We sought the share of Cd replaced by Mg at which the volume per atom of CdSe (zinc blende) reaches 26.82 Å³, within 0.10 Å³, using r2SCAN calculations in the unnamed plane-wave code. Runs are available at 0, 25, 50, 75 and 100 % and at no other settings.

The first run, at 50 %, gives 27.52 Å³. The value is too high. A further run at 0 % was needed to determine the direction of the trend, and gives 28.84 Å³. The last two values, joined by a straight line, point to about 77 %. Since 75 % is the closest available setting, it was used next and gives 26.89 Å³. This lies within the tolerance, and the search ends here.